This experiment searches 11 crystals that contain copper for a formation energy of -0.3121 eV/atom, with a tolerance of 0.0500 eV/atom. The formation energy of each candidate is obtained separately with MACE-MPA-0 in MACE 0.3.16. Values of mean nearest-neighbour distance from earlier calculations are given for all candidates in the table below.

| candidate | structure | mean nearest-neighbour distance (Å) |
|---|---|---|
| CuRh2Te4 | spinel | 2.602 |
| In3Cu3Sb2 | Pmm2 | 2.681 |
| InCu | CsCl type | 2.848 |
| Co3Cu2Ru | P3m1 | 2.510 |
| InCu2Sb | Pmma | 2.624 |
| Zr2CuSe4 | spinel | 2.494 |
| CuBiO2 | P3m1 | 2.321 |
| CoCu | Pmm2 | 2.483 |
| TlCuO2 | P-4m2 | 2.098 |
| CdCu2GeO4 | P-3m1 | 1.907 |
| Ga2CuAuO4 | P-6m2 | 1.984 |

The choice is guided by earlier results for crystals that contain copper: in most of them, a larger mean nearest-neighbour distance is accompanied by a higher formation energy. The calculation of Ga2CuAuO4, as first candidate, yields -1.3720 eV/atom. Below target. Next: CuRh2Te4, larger mean nearest-neighbour distance (2.602 Å). Result: -0.3745 eV/atom. The last two results, taken on a straight line, point to a mean nearest-neighbour distance of about 2.641 Å. The next candidate is therefore InCu2Sb (2.624 Å), giving 0.0031 eV/atom. After three runs, the search was stopped. The selection rule, applied to the data collected, places the required mean nearest-neighbour distance between 2.602 Å and 2.624 Å. No untried candidate lies within these bounds. Nearest result: CuRh2Te4, with -0.3745 eV/atom.